The question is at which thickness of a film with (010) faces the mean nearest-neighbour distance of InAgS2 (Pna2_1) reaches 2.445 Å, within 0.003 Å. It is answered by r2SCAN calculations in the unnamed code. The runs are restricted to 4.1, 8.2, 12.3 and 16.3 Å.

At 4.1 Å, a value of 2.406 Å is found in the first run. Too low a value was returned by the first run, made at an extreme setting. This left settings on a single side, of which 12.3 Å was taken next. It gave 2.462 Å. As the target is bracketed by 4.1 Å and 12.3 Å, the run at 8.2 Å is made next. It gives 2.445 Å. The result lies close enough to the target, and no further runs are needed. In total, three runs were made.